Here we're looking for the biaxial strain in the (001) plane that gives Ga2AsP (P-4m2) a volume per atom of 20.68 Å³, within 0.04 Å³. The calculations are done with PET-OMAD-S in UPET. We can only run it at -3, -2, -1 and 0 %, so those are the settings to pick from.

Our first run is at −2 %, and it comes out at 20.91 Å³.

So far the result is too high. The physics helps here: stretching a crystal usually gives it more volume. Following that, we pick −3 %, which comes out at 20.66 Å³.

This is close enough to 20.68 Å³, within the tolerance, so the search is done after two runs.